Screening films with (001) faces that contain iridium by work function

13 films with (001) faces that contain iridium are candidates. Target work function: 5.452 eV, within 0.050 eV. Each is calculated in turn with PBE in VASP 6.6.1.

Mean nearest-neighbour distance for each candidate, from earlier calculations:

| candidate | crystal structure | film | mean nearest-neighbour distance (Å) |
|---|---|---|---|
| Co2IrRuSi4(001) | – | 9 Å, Ru at the surface | 2.339 |
| IrRu(001) | Pmmn | 4.7 Å | 2.590 |
| Pt4Ir(001) | I4/m | 7.9 Å | 2.710 |
| IrMo(001) | Pmma | 9.7 Å | 2.705 |
| IrW(001) | Pmma | 4.9 Å | 2.676 |
| Co2PtIrSi4(001) | – | 9 Å, Pt at the surface | 2.369 |
| NiPd2IrGe2(001) | P-4m2 | 6.4 Å | 2.572 |
| Co2PdIrSi4(001) | – | 9 Å, Pd at the surface | 2.369 |
| NbIrGe(001) | Pnma | 14.9 Å | 2.555 |
| Al9Ir2(001) | P2_1/c | 8.7 Å | 2.500 |
| Pd3Ir2(001) | – | 10 Å, Ir at the surface | 2.711 |
| Pt2Ir(001) | Immm | 4.2 Å | 2.706 |
| Ir(001) | fcc | 11.6 Å | 2.691 |

Among films with (001) faces that contain iridium, a larger mean nearest-neighbour distance has mostly gone with a larger work function in earlier results. The choice follows this.

1. Beginning with Co2IrRuSi4(001), the result is 4.481 eV.
2. The value lies below the target, and a candidate with a larger mean nearest-neighbour distance is taken: IrW(001) (2.676 Å), which gives 5.118 eV.
3. The result is too low, so Pt4Ir(001) follows, its mean nearest-neighbour distance larger at 2.710 Å. Result 5.599 eV.
4. By a straight line through the last two points, the target lies near 2.700 Å in mean nearest-neighbour distance. IrMo(001) (2.705 Å) is nearest and gives 5.043 eV.
5. That is too low, so the next candidate has a larger mean nearest-neighbour distance: Pt2Ir(001), with 2.706 Å. It gives 5.462 eV.

It is within tolerance, so this is the crystal sought.